We want the biaxial strain in the (001) plane at which Li2ZrO3 (C2/c) has a volume per atom of 10.17 Å³, give or take 0.05 Å³. I used MACE-MPA-0+D3(BJ) in MACE 0.3.16 to find it. The runs are limited to -3, -1.5, 0, +1.5 and +3 %.

At 0 %, the first result is 10.08 Å³. The current value is too low. The relevant fact here is that stretching a crystal usually gives it more volume. Following it, the next setting is +3 %. That run gives 10.55 Å³. The target is bracketed by 0 % and +3 %. A run at +1.5 %, between the two, gives 10.32 Å³. So there is no setting that works. 10.17 Å³ lies between what 0 % and +1.5 % give, and they are adjacent. Both results are outside the tolerance. Of the two, 0 % is closer at 10.08 Å³. A straight-line estimate gives about +0.6 % for the target.